### Adjusting the biaxial strain in the (010) plane until ZrHf3N4 (C2/m) has the wanted density

I search for the biaxial strain in the (010) plane that gives ZrHf3N4 (C2/m) a density of 12.27 g/cm³, within 0.02 g/cm³. The runs use MACE-MPA-0 in MACE 0.3.16. Keep in mind that the setup allows -3, -2, -1 and 0 % and nothing else.

My first run is at 0 %. It gives 12.01 g/cm³.

At this point the result is too low, and stretching a crystal usually lowers its density. That points to -2 %, and the run there gives 12.28 g/cm³. This lies within the tolerance, so I stop the search.